Using r2SCAN+D3(BJ) as run in VASP, calculations are performed for InB7P8 (Pmm2) at several values of the pressure until its lattice parameter c lies within 0.01 Å of 11.66 Å. Runs can be carried out only at 0, 1.5, 3 and 6 GPa, so the answer has to be found among these settings.

Starting at 3 GPa, the calculation returns 11.63 Å.

So far the value is too low. Since pressure usually shortens the lattice parameters, the next setting should lie on the side that corrects this, and 1.5 GPa was chosen. It gave 11.66 Å.

This is close enough to the target to end the search, which took two runs in total.